Which of these 10 films with (010) faces has an ionisation energy of 7.366 eV, within 0.100 eV? We calculate the ionisation energy one candidate at a time, using LDA in VASP 6.6.1. The candidates and their band gap, as found in earlier calculations, are as follows.

```
candidate	crystal structure	film	band gap (eV)
TiO2(010)	Pbcn	10.9 Å	2.6
TiZnMoO6(010)	Cm	5.5 Å	2.1
Ga2InAs3(010)	Imm2	12.2 Å	0.6
YTaO4(010)	P2/c	10.7 Å	4.2
Mg4CdO5(010)	Immm	8.6 Å	2.3
AlGa4As5(010)	Cm	8.0 Å	0.9
Si2Ge3Sn(010)	Imm2	6.0 Å, H-capped	0.9
K2PtS2(010)	Immm	10.3 Å	0.2
GaAl3As4(010)	Cm	6.0 Å	0.9
Ga2Te3(010)	Cc	14.2 Å	0.4
```

For films with (010) faces, earlier results show a trend: those with a larger band gap mostly have a higher ionisation energy. The search uses this.

The first run is on AlGa4As5(010). It gives 5.227 eV.

The value falls short. A crystal with a larger band gap should help. TiO2(010), at 2.6 eV, gives 7.434 eV.

This crystal fits the target 7.366 eV. The search ends here, after two runs.